## Adjusting the thickness of a film with (100) faces to obtain a given mean nearest-neighbour distance in AlGa2N3 (Imm2)

At which thickness of a film with (100) faces does the mean nearest-neighbour distance of AlGa2N3 (Imm2) come to 1.8677 Å, within 0.0010 Å? I answered this with calculations using PBEsol in the unnamed plane-wave code. Only 4.7, 6.3, 7.9 and 9.5 Å can be used as settings.

At 9.5 Å, the first calculation yields 1.8712 Å.

First run: an extreme setting, and the value is too high. There is nothing further out in that direction, so the search moves the other way. 7.9 Å gives 1.8678 Å. That is close enough to the target of 1.8677 Å, and no further runs were needed.